Finding the share of Te replaced by Se that gives CdTe (zinc blende) the wanted Debye temperature

For CdTe (zinc blende), we search for the share of Te replaced by Se that gives a Debye temperature of 159.4 K, within 1.0 K. Each run uses PBEsol in VASP. We can run the calculations only at 0, 25, 50, 75 and 100 %.

The first run, at 50 %, gives 169.7 K. The value is too high. With only one run we cannot tell the direction, so a second run at 75 % follows and gives 174.0 K. That step takes us away from the target, so we go the other way, to 0 %, and obtain 159.2 K. That is within the tolerance, so no further runs are needed. Exactly 159.4 K would come at about 1.0 %, by interpolation between the runs.